For GeBiTe3 (P-31m), we seek the number of layers that brings the electron affinity to 4.24 eV, allowing a deviation of 0.01 eV. The values come from unnamed-code calculations with r2SCAN+D3(BJ)-ATM. Calculations are available at 1, 2, 3 and 4 layers and at no other settings.

We begin at 3 layers, where the calculation yields 4.31 eV. The value exceeds the target, but one run alone does not reveal which way the setting should change. A second run at 1 layer gives 4.10 eV. The target lies between the results at 1 layer and 3 layers, so the next run is at 2 layers, between the two. It gives 4.24 eV. Since this falls within the tolerance, the search is complete.